## Searching among crystals that contain cadmium for a given lattice thermal conductivity at 300 K

Which of 12 crystals that contain cadmium has a lattice thermal conductivity at 300 K of 2.81 W/(m K), within 0.40 W/(m K)? To find out, the lattice thermal conductivity at 300 K is calculated with PBEsol in Quantum ESPRESSO for one candidate at a time. As a guide, the known mean atomic mass of each candidate is collected in the table that follows.

| candidate | mean atomic mass (u) |
|---|---|
| Cd2TeS (P-4m2) | 96.12 |
| ZnCdSe2 (P-4m2) | 83.93 |
| CdP2O6 (P-31m) | 30.04 |
| MgCdS2 (P3m1) | 50.21 |
| Cd2TeSe (P-4m2) | 107.85 |
| CaCd2As2 (P-3m1) | 82.95 |
| Mg2CdO3 (I4/mmm) | 34.84 |
| ZnCd2Te2Se (I-4m2) | 104.06 |
| CdAl2O4 (spinel) | 32.91 |
| CdGeN2 (R-3m) | 53.26 |
| CdAs2 (I4_122) | 87.42 |
| CdO2 (Pa-3) | 48.14 |

Previous results for crystals that contain cadmium indicate that a higher mean atomic mass mostly comes with a lower lattice thermal conductivity at 300 K. Candidates are chosen with this in mind.

1. We begin with CdGeN2, which gives 7.55 W/(m K).
2. Above the target as it is, this result calls for a crystal with a higher mean atomic mass. The choice falls on CdAs2, with 87.42 u, which gives 3.00 W/(m K).

Here the target of 2.81 W/(m K) is met, and the crystal in question has been found after two runs.